We seek, among 11 crystals that contain indium, a crystal with a band gap of 0.75 eV to within 0.06 eV. Each candidate is calculated in turn with LDA, using SIESTA. Previous calculations have already established the volume per atom of the candidates, and these values are listed here.

| candidate | structure | volume per atom (Å³) |
|---|---|---|
| AlIn3As2P2 | C2 | 24.9 |
| In2CN | R-3m | 13.0 |
| In5Sb2As2P | R3m | 29.7 |
| Al2Ga2InAs5 | Cm | 23.6 |
| InS | wurtzite | 26.6 |
| InBPN | R3m | 13.6 |
| Ga2InP3 | P3m1 | 21.5 |
| In4As3P | I2_12_12_1 | 27.1 |
| ScGaInN3 | P3m1 | 10.9 |
| Al2GaInP4 | Amm2 | 21.2 |
| ScInO3 | R3c | 11.9 |

Earlier results for crystals that contain indium show that those with a larger volume per atom mostly have a smaller band gap. This guides the choice among the candidates.

1. A first calculation, for InS, gives 0.00 eV.
2. Since the result falls short of the target, we turn to a smaller volume per atom and take Al2GaInP4, with 21.2 Å³, which gives 1.27 eV.
3. Joining the last two results by a straight line suggests a volume per atom of about 23.4 Å³ for the target. Among the crystals not yet calculated, Al2Ga2InAs5, with 23.6 Å³, lies nearest, and its result is 0.79 eV.

With this value inside the tolerance, the crystal in question has been found.